# Which of the crystals that contain iron has the wanted net spin moment per atom

The question was which of 11 crystals that contain iron had a net spin moment per atom of 0.8 μB, within 0.1 μB. We calculated the net spin moment per atom one candidate at a time, with PBE in SIESTA 5.4.2. Before these calculations, the structures were relaxed with PBEsol.

Earlier work had computed the density of states near the Fermi level for all candidates. The values follow.

| candidate | structure | DOS within 0.2 eV of the Fermi level (states/eV per atom) |
|---|---|---|
| FeNi3 | I4/mmm | 0.97 |
| FeNi2Pt | P2/m | 1.02 |
| Ca2FeMoSi2 | P-4m2 | 0.62 |
| Ba2VFeO6 | Pmm2 | 0.27 |
| FeRuBi2O6 | R3 | 0.58 |
| FePd | CsCl type | 1.42 |
| Y2MnFeO6 | P-6m2 | 0.28 |
| FeCo2Ni2 | C2/m | 1.01 |
| Fe2Ni2Pd3Pt | Amm2 | 0.74 |
| FeCoB2 | Pmn2_1 | 0.58 |
| MnFeCoPt | P4mm | 0.68 |

For crystals that contain iron, earlier data linked density of states near the Fermi level and net spin moment per atom. A higher density of states near the Fermi level mostly came with a larger net spin moment per atom. That guided which candidate we tried.

First came MnFeCoPt. Its net spin moment per atom was 2.1 μB.

The result was above the target. We chose Ba2VFeO6, whose density of states near the Fermi level was lower at 0.27 states/eV per atom. It gave 0.4 μB.

A straight line through the last two results put the target at a density of states near the Fermi level of about 0.37 states/eV per atom. Of the crystals left, Y2MnFeO6 came nearest, with 0.28 states/eV per atom. It gave 0.8 μB.

This was the one. It met the target of 0.8 μB, and the search ended after three runs.